Which of 8 crystals of space group I-42d that contain selenium reaches a shear modulus of 8.64 GPa, within 1.00 GPa? Candidates are calculated one after another with r2SCAN in GPAW 26.7.0. Earlier calculations give the mean nearest-neighbour distance for each candidate:

| candidate | mean nearest-neighbour distance (Å) |
|---|---|
| GeSe2 | 2.371 |
| NaAlSe2 | 2.519 |
| GaAgSe2 | 2.482 |
| Ga2SiSe | 2.435 |
| Ga2GeSe | 2.458 |
| ZnCdSe2 | 2.503 |
| NaGaSe2 | 2.534 |
| SiSe2 | 2.292 |

Earlier results for crystals of space group I-42d that contain selenium mostly pair a larger mean nearest-neighbour distance with a lower shear modulus. The next candidate is chosen on that basis.

1. The first candidate is Ga2SiSe, with a shear modulus of 37.45 GPa.
2. NaGaSe2 follows, chosen for its larger mean nearest-neighbour distance of 2.534 Å. Result: 8.85 GPa.

This is close enough to 8.64 GPa. The crystal sought has been found after two runs.